This workflow searches for the pressure that brings the lattice parameter a of LuAl2BiO6 (Fm-3m) to 7.34 Å (tolerance 0.01 Å). Each run is a PBE+D3(BJ) calculation in Quantum ESPRESSO. Only the settings 0, 3, 6 and 9 GPa are available for runs in this workflow.

We start at 9 GPa, which gives 7.32 Å.

At this point the result is too low. It is known that pressure usually shortens the lattice parameters, so the search moves to 6 GPa, obtaining 7.35 Å.

As this falls within the tolerance, the search is complete after two runs.